Searching crystals of space group Imm2 for a chosen maximum zone-centre phonon frequency without LO shift

We have 11 crystals of space group Imm2. We want one with a maximum zone-centre phonon frequency without LO shift of 633.9 cm⁻¹, give or take 20.0 cm⁻¹. Each candidate is calculated separately with PET-OMAD-S in UPET. For each candidate, the volume per atom has been calculated before. These values are collected below.

```json
[
  {"candidate": "ZrHfTiN3", "volume per atom (Å³)": 10.876},
  {"candidate": "YScAlN3", "volume per atom (Å³)": 11.388},
  {"candidate": "Hf2Ta2NbC5", "volume per atom (Å³)": 11.416},
  {"candidate": "LuScInN3", "volume per atom (Å³)": 12.167},
  {"candidate": "AlGaInSb3", "volume per atom (Å³)": 30.651},
  {"candidate": "Zn3Hg2SeS4", "volume per atom (Å³)": 22.075},
  {"candidate": "In5SbAs4", "volume per atom (Å³)": 29.436},
  {"candidate": "Ta2Nb4AsP5", "volume per atom (Å³)": 15.800},
  {"candidate": "Ga3In2Sb2As3", "volume per atom (Å³)": 27.172},
  {"candidate": "TiTa2NbAl8", "volume per atom (Å³)": 15.753},
  {"candidate": "Ta2Nb2VN5", "volume per atom (Å³)": 10.157}
]
```

We can use earlier results for crystals of space group Imm2. In these, a larger volume per atom usually comes with a lower maximum zone-centre phonon frequency without LO shift. So the volume per atom helps us choose.

1. Our first choice is Ta2Nb4AsP5. For it we obtain 385.5 cm⁻¹.
2. This result is too low. So we pick a crystal with a smaller volume per atom. We choose Ta2Nb2VN5, whose volume per atom is 10.157 Å³. It gives 631.0 cm⁻¹.

This is the crystal we were looking for. The search stops here.